Problem: 14 crystals that contain nitrogen are candidates for a band gap of 0.626 eV, within 0.100 eV. We calculate them one by one with LDA in GPAW. Before these calculations, the crystal structures were relaxed with PBEsol.

The mean atomic mass of each candidate is already known:

| candidate | mean atomic mass (u) |
|---|---|
| YSc3Ga2N6 (Cm) | 37 |
| Ti2MoCN2 (P3m1) | 39 |
| YAlGaN3 (P2_1) | 38 |
| Zr3In2Pb3N2 (P-4m2) | 115 |
| AlGa5N6 (Cm) | 38 |
| ScAlN2 (P-4m2) | 25 |
| In2AsN (P3m1) | 80 |
| HfSi2N4 (Pm) | 42 |
| GaSb2N3 (Cm) | 59 |
| Al5InN6 (C2/m) | 28 |
| Ga2SbN (Pm) | 69 |
| LuSc2InN4 (P2/m) | 54 |
| GaIn3AsN3 (Amm2) | 66 |
| Sc3AlGaInN6 (Cm) | 36 |

Earlier results for crystals that contain nitrogen show mean atomic mass and band gap mostly moving in opposite directions: a higher mean atomic mass, a smaller band gap. The next candidate is chosen accordingly.

Candidate 1 is YSc3Ga2N6, which gives 1.985 eV. Since the value is too high, GaIn3AsN3 follows, its mean atomic mass being higher at 66 u. It yields 0.000 eV. A linear estimate places the target at about 57 u in mean atomic mass. Of the remaining crystals, GaSb2N3 (59 u) is nearest. Result: 0.697 eV. This is the crystal sought, found after three runs.